### Finding the biaxial strain in the (11-20) plane that gives In6Ni3Ag (P3m1) a target mean nearest-neighbour distance

Here we search for the biaxial strain in the (11-20) plane that brings the mean nearest-neighbour distance of In6Ni3Ag (P3m1) to 2.5976 Å within 0.0040 Å, using PBEsol in VASP 6.6.1. We can only run the calculation at the following settings: -3.6, -2.4, -1.2 and 0 %.

At 0 %, the starting point, the result is 2.6225 Å. So far the result is too high. We know that stretching a crystal usually moves its atoms apart, and this tells us which side to move to. The next setting is -1.2 %, and it gives 2.5974 Å. This matches the target of 2.5976 Å within the tolerance, so the search stops after two runs.